Using PBE+D3(BJ) in SIESTA, we calculate the maximum zone-centre phonon frequency without LO shift of 12 crystals that contain magnesium one by one until we find a maximum zone-centre phonon frequency without LO shift of 661 cm⁻¹ within 10 cm⁻¹.

Previous calculations have already given the mean nearest-neighbour distance of all candidates, summarised below.

| candidate | structure | mean nearest-neighbour distance (Å) |
|---|---|---|
| Mg3ZnO4 | Pm-3m | 2.1235 |
| Mg2AsCl | R3m | 2.5528 |
| Mg3SnO4 | Cmmm | 2.1833 |
| MgCdCl4 | C2/m | 2.5545 |
| Mg2PCl | R3m | 2.4763 |
| Mg2BiCl | R3m | 2.7000 |
| MgCdTeS | P3m1 | 2.5575 |
| MgGeN2 | R3m | 1.8974 |
| Mg7Se6S | Imm2 | 2.5445 |
| Mg2SbCl | R3m | 2.6833 |
| Mg3ZnO4 | Cmmm | 2.1115 |
| Mg2HgTe2Se | P3m1 | 2.7010 |

Previous results for crystals that contain magnesium indicate that the maximum zone-centre phonon frequency without LO shift is mostly lower when the mean nearest-neighbour distance is larger. That helps us choose among the candidates.

1. Our first candidate, Mg3SnO4, gives 550 cm⁻¹.
2. With the value too low, the next choice is MgGeN2 (R3m), which has a smaller mean nearest-neighbour distance of 1.8974 Å and gives 793 cm⁻¹.
3. A straight line through the last two results puts the target at a mean nearest-neighbour distance of about 2.0527 Å. Of the crystals left, Mg3ZnO4 (Cmmm) comes nearest (2.1115 Å), and it gives 559 cm⁻¹.

After three runs, we can close the search without a hit. The results and the guiding rule place the wanted mean nearest-neighbour distance between 1.8974 Å and 2.1115 Å, and no remaining candidate lies there. The nearest value we found belongs to Mg3ZnO4 (Cmmm), with 559 cm⁻¹.